Using UPET 0.3.1 with PET-OMAD-S, I looked for the strain along [1-100] under uniaxial stress at which the volume per atom of Al3Cu2 (P-3m1) came to 14.495 Å³, allowing a deviation of 0.006 Å³. The set of settings open to calculation was 0, +0.8, +1.6 and +2.4 %, and nothing else.

The starting point was +2.4 %, and the run there gave 14.603 Å³. Since stretching a crystal usually gives it more volume and the current value was too high, the next run went to +0.8 %. That run gave 14.531 Å³. A straight line through the last two runs reached the target at about 0.00 %. The nearest available setting was 0 %, which gave 14.492 Å³. That matched the target of 14.495 Å³ within the tolerance, so I stopped.